This memo records a search for the share of P replaced by Sb at which InP (zinc blende) has a lattice parameter a of 6.00 Å, within 0.03 Å, using LDA in VASP. Calculations can be carried out for 0, 25, 50, 75 and 100 % only, and at no other setting.

The first run, at 100 %, gives 6.46 Å.

The first run used an end setting of the range and the result was too high. Only settings on one side remain. The next run uses 75 %, which gives 6.30 Å.

A straight line through the last two runs reaches the target at about 28 %. The nearest available setting is 25 %, which gives 5.99 Å.

The result meets the target of 6.00 Å within tolerance. The search ends after three runs.